## Target density of Mg4SiGe (P4/mmm) by varying the strain along [100] under uniaxial stress

We searched for the strain along [100] under uniaxial stress that brings the density of Mg4SiGe (P4/mmm) to 2.646 g/cm³ within 0.005 g/cm³, using r2SCAN+D3(BJ) in VASP 6.6.1. Runs are available only at -3, -1.5, 0, +1.5 and +3 %.

Starting at 0 %, we obtain 2.622 g/cm³.

The value so far is too low. Since stretching a crystal usually lowers its density, the next setting is −3 %, which gives 2.675 g/cm³.

From a straight line through the last two runs, the estimate is −1.4 %. The run at −1.5 %, nearest to it, gives 2.648 g/cm³.

The result is within tolerance, which ends the search after three runs.